Calculations with PET-OMat-S in UPET 0.3.1 are used to find the biaxial strain in the (001) plane at which the density of Al4CoNiPt2 (I4mm) comes to 9.493 g/cm³, within 0.008 g/cm³. The runs are limited to -2, -1, 0, +1 and +2 %, and no other settings can be calculated.

A first run was made at 0 %, giving 9.526 g/cm³. The value obtained so far is too high. Since stretching a crystal usually lowers its density, the next run is made with +2 %, which gives 9.460 g/cm³. A linear estimate from the last two runs places the target near +1.0 %. The closest available setting is +1 %, where 9.492 g/cm³ was obtained. The result lies within the tolerance of the target, and no further runs are made. In total, three runs were required.

A summary of all runs is given below, arranged in the order of their execution.

| strain (%) | density (g/cm³) |
|---|---|
| 0 | 9.526 |
| 2 | 9.460 |
| 1 | 9.492 |